Setting the volume per atom of InAs (zinc blende) through the strain along [110] under uniaxial stress

The question here is at which strain along [110] under uniaxial stress the volume per atom of InAs (zinc blende) reaches 28.389 Å³, within 0.010 Å³. I answered it with r2SCAN calculations in the unnamed plane-wave code. Keep in mind that we can run it at -2.25, -1.5, -0.75 and 0 %, and at no other setting.

The first run, at 0 %, gave 28.489 Å³. Up to now the value is too high. It is known that stretching a crystal usually gives it more volume. Following that, the search moves on to -1.5 %, where the result is 28.295 Å³. Going by a straight line through the last two points, the target should be reached near -0.77 %. The nearest available setting, -0.75 %, gave 28.391 Å³. This result is close enough to 28.389 Å³, so no further runs are needed. The search took three runs in total.